For Cu2PbO2 (C2/c), which biaxial strain in the (001) plane gives a density of 7.91 g/cm³, within 0.01 g/cm³? I find out by running PET-OMat-S calculations in UPET. For this exercise, runs are possible at -2.25, -1.5, -0.75 and 0 % only.

My first run, at -1.5 %, gives 7.98 g/cm³. With the value too high, I look at what we know: stretching a crystal usually lowers its density. This points me to -0.75 %, and that run gives 7.91 g/cm³. Close enough: the search finishes here, after two runs in total.